## Screening crystals of space group Pm for a target density

The aim is to identify which of 12 crystals of space group Pm has a density of 4.5 g/cm³, within 0.3 g/cm³. The density is calculated for one candidate at a time, using SevenNet-l3i5 in SevenNet 0.13.0. The following table lists the candidates and their known mean atomic mass.

| candidate | mean atomic mass (u) |
|---|---|
| Mn3FeCo4P4 | 48.36 |
| NiPdPt2Ge4 | 105.72 |
| MgZn7Cd2Te10 | 99.14 |
| CoNi3Si3Ge | 48.99 |
| Ti2TaNbO8 | 41.47 |
| Pd3PtGe4 | 100.61 |
| NiPd3Pt2Si3 | 94.71 |
| CoNiCuGe2 | 65.29 |
| YSc4Al3N8 | 28.86 |
| Al4TeSeS2 | 47.33 |
| Co2Pd2Si3Ge | 60.95 |
| KLiH2O2 | 13.34 |

The selection of candidates is guided by earlier results for crystals of space group Pm, in which a higher mean atomic mass mostly goes with a higher density. Starting with NiPdPt2Ge4, the result obtained is 11.0 g/cm³. As the result is too high, a candidate with a lower mean atomic mass is taken next. For Ti2TaNbO8 (41.47 u), the calculation gives 6.0 g/cm³. Fitting a straight line to the last two points gives a mean atomic mass of roughly 22.20 u for the target. Among the candidates left, YSc4Al3N8, with 28.86 u, is closest. Its result is 4.4 g/cm³. With this result the search is complete after three runs. The crystal matches 4.5 g/cm³ within the tolerance.